Finding the shear strain between [110] and [001] that gives BaTiO3 (cubic perovskite) a chosen minimum direct gap

For BaTiO3 (cubic perovskite) I look for the shear strain between [110] and [001] at which the minimum direct gap comes to 1.75 eV, within 0.01 eV, using LDA calculations in VASP. Keep in mind that the only settings I am able to compute are 0, +1.8, +3.6 and +5.4 %.

At 0 % I obtain 1.84 eV.
My first run used a setting at one end of the range, and the value came out too high. That leaves settings on one side only, so I try +3.6 % next, which gives 1.65 eV.
From a straight line through the two latest points I estimate about +1.7 %. So I run at +1.8 %, the nearest setting available, and find 1.75 eV.
That meets the target 1.75 eV within the tolerance, and I stop.